This section determines the biaxial strain in the (001) plane at which CrBr2 (P-1) has a volume per atom of 25.79 Å³, within 0.03 Å³, using PBE+D3(BJ) in GPAW. Calculations can only be run at -1, -0.5, 0, +0.5 and +1 %.

At 0 %, the first run gives 25.64 Å³.

It is known that stretching a crystal usually gives it more volume. As the current value is too low, the next setting is +0.5 %, and it gives 25.80 Å³.

The target of 25.79 Å³ is met within the tolerance, and no further runs are needed.

Between the runs, interpolation gives about +0.469 % for exactly 25.79 Å³.